Which of 9 crystals that contain manganese has a Debye temperature of 367.95 K, within 8.00 K? I calculate the Debye temperature with SevenNet-0 in SevenNet 0.13.0, one candidate at a time. As a guide, here is the known mean atomic mass of each candidate.

| candidate | mean atomic mass (u) |
|---|---|
| MnCo2Ni (Pmm2) | 58 |
| MnCo2Sn3 (Imma) | 88 |
| MnFeCo2Ni4 (Pmm2) | 58 |
| MnCoNi6 (P4/mmm) | 58 |
| HfTi3Mn4 (Fmmm) | 68 |
| Mn3CoB4 (Pm) | 33 |
| YMn2O4 (C2/c) | 38 |
| MnInNi2 (Pm-3m) | 72 |
| MnCdSeS (Cm) | 70 |

Within crystals that contain manganese, the earlier data show that a higher mean atomic mass usually means a lower Debye temperature. This guides which crystal I look at next.

For YMn2O4, the first crystal I calculate, the result is 425.73 K.

Too high, so the next candidate should have a higher mean atomic mass. I pick MnCo2Ni, with 58 u, which gives 370.60 K.

This crystal meets the requirement, so no further candidates need to be checked.